For Si3GeC4 (P3m1), the biaxial strain in the (0001) plane is sought at which the volume per atom equals 10.35 Å³ within 0.02 Å³. The search uses LDA as implemented in GPAW 26.7.0. It should be borne in mind that the workflow permits runs at -1.5, -1, -0.5 and 0 % alone.

Starting at 0 % yields 10.58 Å³. The value so far is too high. Since stretching a crystal usually gives it more volume, the next setting lies on the side this indicates, and −1 % gives 10.40 Å³. On a linear estimate from the two most recent runs, the target lies near −1.28 %. A run at −1.5 %, the nearest available setting, gives 10.31 Å³. The search ends without a match. Settings −1.5 % and −1 % are neighbours, and their results bracket the target of 10.35 Å³, yet both fall outside the tolerance. Of the two, −1.5 % comes closest, with 10.31 Å³, and linear interpolation puts the target at roughly −1.28 %.